This section describes how I searched for the share of S replaced by Se at which the effective electron mass of TaCu3S4 (P-43m) equals 1.081 mₑ within 0.007 mₑ, with calculations at the r2SCAN level in VASP. Only 0, 25, 75 and 100 % can be used as settings.

The first run, at 75 %, gives 1.095 mₑ. This is above the target, and a single run does not show which way to go, so I made a second run at 0 %. It gives 1.214 mₑ.

The change went the wrong way. Turning to the other side, at 100 %, gives 1.059 mₑ. No available setting meets the tolerance. The target of 1.081 mₑ lies between the results for 75 % and 100 %, which are neighbouring settings, but neither is close enough. The closer of the two is 75 %, with 1.095 mₑ. A straight line between the two results reaches the target at about 85 %.